# Screening crystals that contain gallium for a target formation energy

The question is which of 13 crystals that contain gallium has a formation energy of −0.33 eV/atom, within 0.04 eV/atom. The formation energy is calculated with PET-OMAD-S in UPET, one candidate after the other.

The table lists the volume per atom of each candidate from earlier calculations.

| candidate | volume per atom (Å³) |
|---|---|
| AlGa2SbAs2 (Pmn2_1) | 24.6 |
| AlGaCu6 (Pmm2) | 12.0 |
| Ga6PN5 (P31m) | 12.6 |
| Sc3GaC (Pm-3m) | 17.4 |
| Al5GaSb2As4 (P3m1) | 24.9 |
| YSc3Ga2N6 (Pmm2) | 11.2 |
| MgGa2SiN4 (I-42m) | 11.0 |
| YAlGa4N6 (P3m1) | 12.2 |
| GaTl5Bi6 (I4/mmm) | 28.8 |
| Sc3GaInN5 (I4mm) | 11.2 |
| GaIn2N3 (Cmc2_1) | 14.0 |
| AlGa3P2N2 (P3m1) | 15.5 |
| AlGaIn2As4 (I-4) | 25.4 |

For crystals that contain gallium, earlier results link the two properties. Those with a larger volume per atom mostly have a higher formation energy. The next candidate is chosen on this basis.

1. Candidate 1 is YSc3Ga2N6, with a result of −1.33 eV/atom.
2. Below the target, so we move to a larger volume per atom. Al5GaSb2As4 has 24.9 Å³ and gives −0.28 eV/atom.
3. Linear estimate: a volume per atom of about 24.2 Å³. Nearest remaining candidate: AlGa2SbAs2 (24.6 Å³). Result: −0.26 eV/atom.
4. Against the rule of thumb, AlGa2SbAs2 moved away from the target. Other factors than volume per atom matter too. We go on. Result too high. Next candidate AlGa3P2N2, volume per atom 15.5 Å³, smaller than before. Result −0.33 eV/atom.

This crystal is the match. The search took four runs.